# A screen of crystals of space group R-3c that contain oxygen for a given mean nearest-neighbour distance

This record asks which of 9 crystals of space group R-3c that contain oxygen has a mean nearest-neighbour distance of 2.02 Å, to within 0.03 Å. The mean nearest-neighbour distance is calculated for one candidate at a time with r2SCAN in VASP.

For reference, the mean atomic mass of every candidate is given below.

| candidate | mean atomic mass (u) |
|---|---|
| MgSiO3 | 20.1 |
| MgGeO3 | 29.0 |
| MgCO3 | 16.9 |
| LaNiO3 | 49.1 |
| Rb6Br4O | 77.1 |
| Bi2O3 | 93.2 |
| ZnCO3 | 25.1 |
| Mg4PdO6 | 27.2 |
| ScNiO3 | 30.3 |

Among crystals of space group R-3c that contain oxygen, a higher mean atomic mass has mostly gone with a larger mean nearest-neighbour distance in earlier results. The search used this as a guide.

Starting with ZnCO3, the calculated mean nearest-neighbour distance is 1.45 Å. With the result too low, the next choice is LaNiO3, which has a higher mean atomic mass (49.1 u). The calculation gives 2.03 Å. That matches 2.02 Å closely enough, so the search stops after two runs.